The minimum direct gap of Al4SbAs3 (R3m) is to be brought to 0.599 eV, within 0.005 eV, by choosing the biaxial strain in the (0001) plane. Calculations use PBE in Quantum ESPRESSO 7.5. Only the settings -2, -1, 0, +1 and +2 % are available for calculation.

At +2 %, the first run yields 0.557 eV. At the starting setting, which lies at one end of the range, the value came out too low. All remaining candidates lie on one side of this setting. Of these, 0 % was run next. Its result is 0.638 eV. A linear estimate from the last two runs places the target near +1.0 %. The run at +1 %, the nearest available setting, gives 0.602 eV. This result matches the target of 0.599 eV within the tolerance. The search ends here, after three runs.

The table below lists all runs described above in the order in which they were made.

| strain (%) | minimum direct gap (eV) |
|---|---|
| 2 | 0.557 |
| 0 | 0.638 |
| 1 | 0.602 |